Using PBEsol in Quantum ESPRESSO 7.5, we look for the strain along [100] under uniaxial stress at which AlGaIn4N6 (Cm) reaches a mean nearest-neighbour distance of 1.9843 Å, allowing 0.0005 Å either way. Only a fixed set of settings is available for runs, namely -3.6, -2.4, -1.2 and 0 %.

At -2.4 %, the first calculation gives 1.9877 Å.

So far the result is too high. The physics helps here: stretching a crystal usually moves its atoms apart. Following that, we go to -3.6 %, which gives 1.9843 Å.

With that, the result is inside the tolerance and no further runs are needed.